The aim of this part of the work was to locate the pressure for which the density of Sr2ZnN2 (I4/mmm) equals 5.65 g/cm³ within a tolerance of 0.05 g/cm³. The calculations were carried out with PBE+D4 in CP2K 2026.2. Since runs are possible only at 0, 5, 10 and 20 GPa, the answer is restricted to these values.

An initial calculation at 0 GPa yields 4.65 g/cm³. It is known that pressure raises the density. As the current result was too low, this pointed to 10 GPa as the next setting, and the run there gave 5.23 g/cm³.

The straight line defined by the last two results crosses the target at approximately 17.2 GPa, so the next run was made at 20 GPa, the nearest available setting. It yields 5.67 g/cm³. The result is thus within the tolerance, and the search concluded after three runs in total.